Finding the strain along [001] under uniaxial stress for a target volume per atom in ZnSn3O4 (I4mm)

At which strain along [001] under uniaxial stress does the volume per atom of ZnSn3O4 (I4mm) come to 17.08 Å³, within 0.03 Å³? This is answered with calculations in SevenNet, using SevenNet-l3i5+D3(BJ). Runs can be carried out at -2, -1, 0, +1 and +2 % and at no other settings.

A first calculation at +2 % yields 17.64 Å³. The current value is too high. From physics, stretching a crystal usually gives it more volume. The search therefore moves to +1 %. This run gives 17.49 Å³. A straight line through the two latest runs suggests about −1.7 %. The run is made at −2 %, the closest available setting. It gives 17.02 Å³.

The results at −2 % and +1 % bracket the target. So 0 %, between these two, is tried next. It gives 17.33 Å³. Since the target lies between the results at −2 % and 0 %, the search moves to −1 %. This gives 17.18 Å³. Between −2 % and −1 % the result passes the target of 17.08 Å³. Neither of these neighbouring settings lands within the tolerance. There is no further setting between them. The closest is −2 %, giving 17.02 Å³. Linear interpolation places the target at about −1.6 %.